At which biaxial strain in the (10-10) plane does the density of InAs (wurtzite) come to 5.645 g/cm³? We accept results within 0.010 g/cm³. The calculations use PBEsol in GPAW. Only the following settings are possible for the runs: -0.8, 0, +0.8 and +1.6 %.

The first result, at 0 %, is 5.615 g/cm³. The result was too low, so the setting had to change. From physics, stretching a crystal usually lowers its density. This points to −0.8 %, which gave 5.668 g/cm³. −0.8 % and 0 % are neighbouring settings. Their results enclose the target of 5.645 g/cm³. Still, both miss the tolerance. The nearer result is for −0.8 %, at 5.668 g/cm³. A straight line between them meets the target at about −0.45 %.